**Lattice parameter c of BaAl2SnO6 (R32) as a function of pressure**

For BaAl2SnO6 (R32), we searched for the pressure at which the lattice parameter c equals 13.372 Å to within 0.010 Å, using rigid-ion Morse as implemented in LAMMPS. The setting can take only the values 0, 2.5, 5 and 7.5 GPa, and no other values were available for the calculations.

Starting at 0 GPa, we obtain 13.467 Å.

At this point the value is too high. It is known that pressure usually shortens the lattice parameters. Following this, we chose 2.5 GPa, which gives 13.378 Å.

That result lies within the tolerance, so the search stops after two runs.